### Finding the thickness of a film with (010) faces that gives PbO2 (Pbcn) a set electron affinity

VASP calculations with r2SCAN guide the search. The target is an electron affinity of 7.13 eV for PbO2 (Pbcn), within 0.01 eV. We vary the thickness of a film with (010) faces. We restrict the search to the settings we can compute, which are 5.9, 8.9, 11.9 and 14.8 Å.

We begin with 14.8 Å. This gives 7.21 eV. The first run used a setting at one end of the range and gave a value that is too high. Only settings on one side remain. The next run therefore uses 8.9 Å, which gives 7.05 eV. The target lies between the results at 8.9 Å and 14.8 Å. So we try 11.9 Å, between the two. It gives 7.13 eV. This is close enough. We end the search here.

Each run from the steps above has one row in the table. The rows follow the order of the runs.

| thickness (Å) | electron affinity (eV) |
|---|---|
| 14.8 | 7.21 |
| 8.9 | 7.05 |
| 11.9 | 7.13 |